## Finding the biaxial strain in the (111) plane that gives V6AlSb (Pm-3) a target strain normal to the plane

We want the strain normal to the plane of V6AlSb (Pm-3) to come to −3.81 %, give or take 0.40 %, and we look for the biaxial strain in the (111) plane that does this. Each run is a PBE calculation in VASP. Our choice is restricted to -3, -1.5, +1.5 and +3 %, because these are the only settings at which a run can be done.

The first run, at −1.5 %, gives 2.33 %. The current value is too high, and since a crystal that is stretched in a plane usually gets thinner across it, we choose +3 % for the next run. It yields −3.80 %. This matches the target of −3.81 % within the tolerance, so the search stops after two runs.